Calculations with PBE in VASP are used to find at which share of Zr replaced by Nb the density of Zr3Mn8Al (P3m1) comes to 8.0 g/cm³, within 0.1 g/cm³. The choice of setting is limited to 0, 33.3, 66.7 and 100 %.

At 66.7 %, the first run gives 7.8 g/cm³. Too low. A second run at 0 % is needed to see the trend. It gives 7.5 g/cm³. We reverse direction and run at 100 %. The result is 8.0 g/cm³. The target is met within the tolerance, and the search is complete.